This search looks for the share of Ga replaced by Al giving Ga4AsP3 (Amm2) a formation energy of -0.388 eV/atom, with a tolerance of 0.010 eV/atom. Each run is a PET-OMat-S calculation in UPET 0.3.1. For reference, the available settings are 0, 25, 50, 75 and 100 %, and no others.

First run at 25 %: -0.443 eV/atom. Too low so far. A second run at 0 % is needed to see which way to move. Result: -0.392 eV/atom. That is within the tolerance of the target, so the search stops here after two runs.